### Among crystals that contain sulfur: a crystal with a specified mean nearest-neighbour distance

Among 10 crystals that contain sulfur, the task is to find a crystal whose mean nearest-neighbour distance is 2.25 Å to within 0.02 Å. The mean nearest-neighbour distance is calculated with SevenNet-0+D3(BJ), in SevenNet, candidate by candidate. The candidates are listed below with their mean atomic mass, which is already known.

| candidate | structure | mean atomic mass (u) |
|---|---|---|
| ZrHf3S8 | P-42m | 74 |
| Ga7InS8 | P3m1 | 54 |
| ZrHfS4 | P-3m1 | 66 |
| Zn5CdS6 | Amm2 | 53 |
| LaAgTeS | P2_1/c | 102 |
| Be2HgSeS2 | Imm2 | 60 |
| HfSn3SeS7 | P3m1 | 70 |
| WMoSe2S2 | P-6m2 | 84 |
| Ge4SN4O | Cm | 39 |
| MoSeS | C2/m | 69 |

Earlier results suggest that, within crystals that contain sulfur, the mean nearest-neighbour distance is mostly larger where the mean atomic mass is higher. This informs the next choice. The search starts with ZrHf3S8, which gives 2.54 Å. Too high, so the search moves to a lower mean atomic mass and takes Zn5CdS6, with 53 u. The result is 2.26 Å. This crystal is the one sought, and the search ends.